We look for the pressure at which the change in volume per atom of KCaZrTaO6 (F-43m) reaches −3.091 % within 0.100 %, and answer this with PBEsol calculations in GPAW 26.7.0. The available settings are 2, 4, 6 and 8 GPa, and no others.

The first run, at 4 GPa, gives −2.094 %.

To find the direction from a value that is too high, we add a run at 8 GPa, which yields −3.980 %.

A straight line through the last two runs reaches the target at about 6.1 GPa. The nearest available setting is 6 GPa, and it gives −3.060 %.

The result meets the target within the tolerance, and the search stops after three runs.